We want the volume per atom of Cu2NF (P-4m2) to equal 11.706 Å³, within 0.030 Å³. The setting we vary is the biaxial strain in the (001) plane. Each run is a PET-OMat-S calculation in UPET. Keep in mind that only a few settings are available. They are -1.5, 0, +1.5 and +3 %.

Let us start with 0 %. The result is 11.910 Å³. The current value is too high. Here the physics helps, since stretching a crystal usually gives it more volume. The next setting is therefore -1.5 %. It gives 11.692 Å³. This is within the tolerance. So the search stops here. For a finer answer, interpolate between the runs. This gives about -1.40 % for exactly 11.706 Å³.